This entry searches for the share of As replaced by Sb at which Ga4As3P (P-43m) has a density of 4.966 g/cm³, within 0.010 g/cm³. All runs use LAK in VASP 6.6.1. Runs are available only at 0, 33.3, 66.7 and 100 %.

Run 1 at 0 % gives 4.784 g/cm³. Since the first value was too low and came from an end setting, the search can only move one way. It moves to 66.7 %, which gives 4.963 g/cm³. This is within the tolerance. The search ends.